Biaxial strain in the (010) plane as a means of setting the band gap of TiSiO4 (C2)

Using VASP at the PBEsol level, we search for the biaxial strain in the (010) plane at which the band gap of TiSiO4 (C2) equals 3.45 eV within 0.01 eV. The set of settings at which runs were possible comprises -1, 0, +1 and +2 % and no others.

The first run, at 0 %, gives 3.49 eV. The value lies above the target. To establish the direction of change, a second run at -1 % is made, giving 3.52 eV. A linear estimate based on the last two runs places the target near +1.3 %. The closest available setting is +1 %, which yields 3.45 eV. This falls within the tolerance, and the search is accordingly concluded.